## A target band gap among crystals that contain selenium

Which of 11 crystals that contain selenium has a band gap of 2.56 eV, within 0.10 eV? We calculate the band gap for one candidate at a time, with HSE03 in VASP. We take the structures as relaxed with r2SCAN. We already know the mean atomic mass for each candidate:

```
candidate   structure  mean atomic mass (u)
Ag3AsSe4       Pmn2_1                 89.30
GeSe2          P6_222                 76.86
K3NaSe2O8       P-3m1                 30.44
GaInSe3      P6_3/mmc                 84.29
CdHgSeS           R3m                106.01
Sc2PbB2Se7        R32                 72.63
Hg5TeSe2S2      I-4m2                135.26
MnBe3Se4        P-43m                 49.73
GaInSe2          R-3m                 85.62
Zn5TeSe2S2      I-4m2                 67.66
AlCuSeS          Pmm2                 50.39
```

Among crystals that contain selenium, a higher mean atomic mass mostly goes with a smaller band gap, as earlier results show. This guides our next pick.

We start with GeSe2. The result is 0.70 eV.

We need a higher value, so we move to a lower mean atomic mass. MnBe3Se4 has 49.73 u and gives 2.53 eV.

So this crystal is the one we want. The search ends.